**Finding the biaxial strain in the (100) plane that gives TiO2 (Pnma) a chosen volume per atom**

In this example we want to find the biaxial strain in the (100) plane at which the volume per atom of TiO2 (Pnma) comes to 11.688 Å³, within 0.020 Å³. We answer this with calculations using HSE06 in the unnamed plane-wave code. Only -1.2, 0, +1.2 and +2.4 % are available as settings for the runs, and any answer must be chosen from among them.

Our first calculation, at +1.2 %, yields 11.521 Å³.

With a value that is too low, we can use what physics tells us to pick the next setting. In this case stretching a crystal usually gives it more volume, which points toward +2.4 %, and that setting gives 11.692 Å³. That result is close enough to the target, 11.688 Å³, and the search ends after two runs.